# MgZn2CdO4 (Cm): strain normal to the plane against biaxial strain in the (001) plane

Runs with PBE in Quantum ESPRESSO are used to find the biaxial strain in the (001) plane at which MgZn2CdO4 (Cm) reaches a strain normal to the plane of 2.2 %. A deviation of up to 0.2 % is accepted. Runs are possible only at -2, -1, +1 and +2 %.

A run at +2 % comes first. It gives -2.3 %.

So far the result is too low. Since a crystal that is stretched in a plane usually gets thinner across it, the next run uses -1 %. The result is 1.1 %.

By a linear estimate, the target lies at about -2.0 %. The next run is at -2 %, the nearest available setting. It yields 2.2 %.

This is within the tolerance of the target, 2.2 %. The search ends here, after three runs.